Among 12 crystals that contain oxygen, we look for one whose density comes to 6.3 g/cm³, with a tolerance of 0.1 g/cm³. We compute the density candidate by candidate, using MACE-MPA-0+D3(BJ) in MACE. We already know the mean atomic mass of all candidates, as the following table shows.

| candidate | structure | mean atomic mass (u) |
|---|---|---|
| KNaTa2O6 | R3 | 52.0 |
| Al2GaInO6 | P-3m1 | 33.5 |
| NaBiO3 | R-3 | 56.0 |
| BaNaZrBiO6 | F-43m | 55.7 |
| BaCu4PbO4 | I-4m2 | 66.3 |
| ScNbO4 | P2/c | 33.6 |
| KLaHf2O6 | P4/mmm | 63.1 |
| GdAgSeO | I4_1md | 90.0 |
| YNbO4 | P2/c | 41.0 |
| AlInCu2O4 | C2/m | 41.6 |
| NbCuO3 | R-3c | 40.9 |
| ZrO2 | P4_2/nmc | 41.1 |

Among crystals that contain oxygen, a higher mean atomic mass mostly goes with a higher density, according to earlier results. This guides which candidate I pick next.

We start with AlInCu2O4, whose density comes out at 5.7 g/cm³. Since the last value is too low, the next candidate is KNaTa2O6, with a higher mean atomic mass of 52.0 u. We obtain 6.1 g/cm³. The last two results suggest, by a straight line, a mean atomic mass of about 57.2 u for the target. Among the candidates left, NaBiO3 (56.0 u) is nearest, and its result is 6.5 g/cm³. A linear estimate from the last two results points to a mean atomic mass of about 54.0 u. BaNaZrBiO6 comes closest among those left, with 55.7 u, and gives 6.2 g/cm³. This matches 6.3 g/cm³ within the tolerance, so the search ends here after four runs.